## Finding a given Young's modulus among crystals of space group P6_3/mmc

The task is to find, among 10 crystals of space group P6_3/mmc, one with a Young's modulus of 45 GPa, within 7 GPa. Candidates are calculated one by one with MACE-MPA-0 in MACE. Earlier calculations give the volume per atom for each candidate. The values are listed below.

```
candidate  volume per atom (Å³)
TiGe                      21.68
Li2MgPb                   22.72
La2MgPb                   31.75
Ta3CrC2                   13.01
MgCu2Sn                   16.78
Cu3Sn                     14.50
AlInO3                    11.23
W2GeC                     13.00
TaC                       13.12
LiYO2                     15.55
```

For crystals of space group P6_3/mmc, volume per atom and Young's modulus mostly move in opposite directions in earlier results. A larger volume per atom thus points to a lower Young's modulus. This rule is limited to crystals of space group P6_3/mmc. The first candidate is TiGe. Its Young's modulus comes out at 66 GPa. Too high. Next comes Li2MgPb, whose volume per atom is larger at 22.72 Å³. Its result is 45 GPa. This is within the tolerance. The search is complete.